**Minimum direct gap among films that contain scandium**

Calculations with r2SCAN+D3(BJ)-ATM in the unnamed code, done one candidate at a time, are used to find which of 12 films that contain scandium has a minimum direct gap of 1.37 eV within 0.10 eV. Known values of the mean nearest-neighbour distance from earlier calculations are collected for all candidates here.

| candidate | crystal structure | film | mean nearest-neighbour distance (Å) |
|---|---|---|---|
| ScAlN2(110) | P4/mmm | 19.3 Å | 2.10 |
| YSc2N3(001) | Cmcm | 4.7 Å | 2.14 |
| Sc6TeO12(10-11) | R-3 | 11.8 Å | 1.96 |
| Sc2TaNbO8(010) | Cmmm | 6.9 Å | 1.96 |
| Sc3AlN4(11-20) | R-3m | 6.2 Å | 2.00 |
| Sc3InN4(110) | P4/mmm | 9.1 Å | 2.20 |
| Y2ScInN4(010) | C2/m | 8.4 Å | 2.22 |
| YSc4AlN6(110) | – | 9 Å, Al at the surface | 2.11 |
| ScIn2Cu3O6(010) | C2/m | 14.8 Å | 1.89 |
| YSc4GaN6(110) | – | 9 Å, Ga at the surface | 2.16 |
| ScN(001) | rock salt | 6.8 Å | 2.19 |
| ScHfTaO6(100) | P4_2nm | 4.8 Å | 1.91 |

Among films that contain scandium, a larger mean nearest-neighbour distance has mostly gone with a smaller minimum direct gap in earlier results, and the search uses this to choose. The search opens with YSc4GaN6(110), whose minimum direct gap comes out as 0.78 eV. The value is below the target. A candidate with a smaller mean nearest-neighbour distance, YSc4AlN6(110) at 2.11 Å, gives 0.68 eV. The result for YSc4AlN6(110) moved away from the target, against the rule of thumb, so the mean nearest-neighbour distance is not all that counts. Since the result falls short of the target, ScAlN2(110) follows, its mean nearest-neighbour distance being smaller at 2.10 Å. The result is 1.41 eV. This is the crystal the search was looking for, found after three runs.